The aim was to find which of 12 crystals that contain germanium had a formation energy of −0.597 eV/atom, within 0.040 eV/atom. The formation energy was calculated for one candidate at a time with HSE06 in the unnamed code. The candidates, with their volume per atom from earlier calculations, were as follows.

| candidate | structure | volume per atom (Å³) |
|---|---|---|
| Cd2Ge3 | C2/m | 21.000 |
| Si6GeSn5N16 | P1 | 12.928 |
| Al2Ge3 | Fmmm | 17.741 |
| Si3Ge3N8 | Cc | 11.376 |
| CoPtSiGe | Pmc2_1 | 13.634 |
| TaWMo2Si4Ge4 | Imm2 | 14.358 |
| SiGeO4 | F-43m | 18.679 |
| BaGe5 | P6/mmm | 22.692 |
| Zn2Ge3 | C2/m | 17.909 |
| GeSn3 | I-42d | 25.138 |
| Si3GeC4 | Cm | 10.662 |
| CoGe2 | fluorite | 14.438 |

Earlier results for crystals that contain germanium showed that those with a larger volume per atom mostly had a higher formation energy. This guided the choice of candidates.

1. CoGe2 came first and gave a formation energy of 0.049 eV/atom.
2. The value was above the target. A smaller volume per atom was needed, and Si3Ge3N8, at 11.376 Å³, gave −0.625 eV/atom.

That result was within the tolerance, and the search among the crystals ended with this one.